Search over 14 crystals of three elements. Target maximum zone-centre phonon frequency without LO shift: 873.94 cm⁻¹ within 30.00 cm⁻¹. Each candidate is a separate PBEsol calculation in the unnamed plane-wave code.

Earlier calculations give the bulk modulus for every candidate. These values are listed here.

| candidate | structure | bulk modulus (GPa) |
|---|---|---|
| YInF6 | P4/mmm | 83.0 |
| Ga6SbAs5 | P3m1 | 64.8 |
| GaCd3N | Pm-3m | 74.3 |
| In5Sb2P3 | I-4m2 | 55.0 |
| LiGaS2 | I-42d | 47.0 |
| Sr2SiO4 | I4/mmm | 139.0 |
| Si5GeN8 | I-4 | 250.1 |
| ThAl8Fe4 | I4/mmm | 136.8 |
| V2InN | P6_3/mmc | 172.2 |
| YTaO4 | Cmc2_1 | 108.3 |
| ZnSiO3 | Imm2 | 212.8 |
| In3NiPd | P3m1 | 110.2 |
| Ga2In5Sb7 | R3m | 44.6 |
| FeAsI | Pmn2_1 | 96.7 |

Guide for this search: among crystals of three elements, those with a higher bulk modulus mostly have a higher maximum zone-centre phonon frequency without LO shift. This comes from earlier results.

First: Si5GeN8. Result: 934.74 cm⁻¹. The value is too high, so the search moves to a lower bulk modulus. V2InN has 172.2 GPa, and its result is 629.34 cm⁻¹. By a straight line through the last two points, the target lies at a bulk modulus of about 234.6 GPa. The next pick is ZnSiO3 (212.8 GPa), which gives 876.62 cm⁻¹. This is the crystal that was looked for. The search ends here.